The task is to identify which of 15 crystals of three elements has a band gap of 7.7 eV, within 0.3 eV. The band gap is calculated for one candidate at a time with HSE06@PBE in GPAW. Prior to these calculations, all structures were relaxed with PBE. The mean atomic mass of each candidate is already known and is listed below.

| candidate | structure | mean atomic mass (u) |
|---|---|---|
| Sr2In2O5 | Ima2 | 53.88 |
| RbAsF6 | R-3 | 34.30 |
| LiZnSb | P6_3mc | 64.69 |
| Cd6Se5S | P3m1 | 91.78 |
| NaAlH4 | I4_1/a | 9.00 |
| Li8SO3 | Pm-3m | 11.30 |
| SnSiO4 | C222_1 | 35.13 |
| Cs2PtBr6 | Fm-3m | 104.48 |
| Cd4TeSe3 | Cm | 101.77 |
| Mg2CdO3 | Cm | 34.84 |
| NaHO | P2_1/m | 13.33 |
| Na4SnO4 | P-1 | 30.52 |
| MgPdO2 | Pmna | 40.68 |
| Ba3HfF10 | Pmmm | 55.75 |
| CaZnF4 | P4/mmm | 30.24 |

For crystals of three elements, earlier results indicate that the band gap is mostly smaller where the mean atomic mass is higher. This trend is used to select the next candidate. The first candidate is Cs2PtBr6, whose band gap comes out as 2.5 eV. Since the result falls short of the target, the next candidate should have a lower mean atomic mass. This is RbAsF6 (34.30 u), which gives 7.6 eV. This is the crystal in question, and no further candidates are examined.